We seek the biaxial strain in the (001) plane at which ZrHfGe2O8 (I-4) has a mean nearest-neighbour distance of 1.841 Å, within 0.001 Å. The answer comes from SevenNet-0 calculations in SevenNet. The available settings are -2.25, -1.5, -0.75 and 0 %. No others can be used.

The search begins at -2.25 %, with a result of 1.834 Å. The value so far is too low. It is known that stretching a crystal usually moves its atoms apart. The next run therefore used -0.75 % and gave 1.847 Å. By a linear estimate from the last two runs, the target lies near -1.44 %. The closest setting is -1.5 %. Its result is 1.841 Å. This is close enough to the target of 1.841 Å. The search stops here.